## Exercise: screening crystals that contain antimony by minimum direct gap

Problem: among 12 crystals that contain antimony, find one with a minimum direct gap within 0.05 eV of 0.52 eV. Method: PBE, in VASP, calculating one candidate after another.

For each candidate, the formation energy is available from earlier calculations, as listed here.

| candidate | structure | formation energy (eV/atom) |
|---|---|---|
| Ta2NbSbO10 | Amm2 | −2.3599 |
| K3Nb2SbO9 | P4/mmm | −2.2056 |
| Al4SbP3 | P-43m | −0.4516 |
| PbBiSbO6 | P312 | −1.1761 |
| GaAlSb2 | Pmc2_1 | −0.1442 |
| K6BiSb | P-6m2 | −0.3946 |
| BiSbSe3 | Pnma | −0.3124 |
| Al5InSb5As | Cm | −0.1912 |
| NiSbO3 | R3 | −1.0341 |
| MgBiSbSe4 | C2/m | −0.5886 |
| Al4Sb3P | Amm2 | −0.2217 |
| Al2Ga3Sb5 | I-4m2 | −0.1591 |

Earlier calculations on crystals that contain antimony show that the minimum direct gap mostly decreases as the formation energy increases. This rule, which we apply only to crystals that contain antimony, guides the choice. We start with Ta2NbSbO10. The calculation gives 2.81 eV. This is too high, so we turn to a crystal with a higher formation energy: GaAlSb2, with −0.1442 eV/atom. It gives 0.35 eV. The linear estimate from the last two results is a formation energy of about −0.2973 eV/atom. We take BiSbSe3, whose formation energy of −0.3124 eV/atom is nearest, and obtain 0.95 eV. From a straight line through the last two results we estimate a formation energy of −0.1919 eV/atom. The nearest candidate left is Al5InSb5As, with −0.1912 eV/atom, giving 0.50 eV. This crystal meets the requirement, and we stop here after four runs.